The aim is to find the pressure that brings the density of SrY2TiO6 (R32) to 4.520 g/cm³, within 0.020 g/cm³. Each run is a MACE-MPA-0 calculation in MACE 0.3.16. For reference, the available settings are 0, 2, 4 and 8 GPa, and no others.

The first run, at 8 GPa, gives 4.801 g/cm³. So far the result is too high, and pressure raises the density. The search therefore continues with 2 GPa, and the value becomes 4.525 g/cm³. The value is now close enough to 4.520 g/cm³, and the search ends after two runs.